For Si3N4 (P6_3/m), the pressure is varied until the band gap lies within 0.008 eV of 4.287 eV. The band gap at each setting is calculated with PBEsol in Quantum ESPRESSO. Runs are available only at 0, 5, 10 and 15 GPa.

At 0 GPa, the starting point, the result is 4.173 eV. With the first run at an end of the range and its result too low, the remaining candidates lie on one side. 10 GPa is run next and gives 4.291 eV. The value falls inside the tolerance, and the search ends here. Interpolation gives about 9.66 GPa as the setting for exactly 4.287 eV.